Here the question is which of 9 sheets that contain tellurium reaches an energy above the bulk of 0.250 J/m², give or take 0.008 J/m². The energy above the bulk is computed for one candidate at a time, with r2SCAN+D3(BJ) in VASP.

For each candidate, the layer spacing is available from earlier calculations:

```
candidate,form,layer spacing (Å)
BiSbTeSe2,3 layers,9.9018
Mo4Te2SeS5,2 layers,6.6410
VTe2,2 layers,6.7717
Ga2GePbTe2,2 layers,11.9245
BiSb3Te3Se3,2 layers,10.1321
In6TeSe2S3,2 layers,8.4754
TiSnTe2Se2,2 layers,6.5217
SnTeS,4 layers,6.1669
GeTeSe,3 layers,6.5685
```

The choice is guided by earlier results for sheets that contain tellurium, in which a larger layer spacing mostly goes with a lower energy above the bulk.

1. We start with SnTeS, which gives 0.345 J/m².
2. This is too high, so we move to a crystal with a larger layer spacing: In6TeSe2S3, with 8.4754 Å. It gives 0.259 J/m².
3. The value is too high. BiSb3Te3Se3, whose layer spacing is larger at 10.1321 Å, comes next and gives 0.331 J/m².
4. BiSb3Te3Se3 does not follow the rule of thumb, since its result lies further from the target. So the layer spacing is not all that counts, and the search continues. Since the result is above the target, the next candidate should have a larger layer spacing. We choose Ga2GePbTe2 (11.9245 Å), which gives 0.252 J/m².

With this result inside the tolerance, the search stops here, after four runs.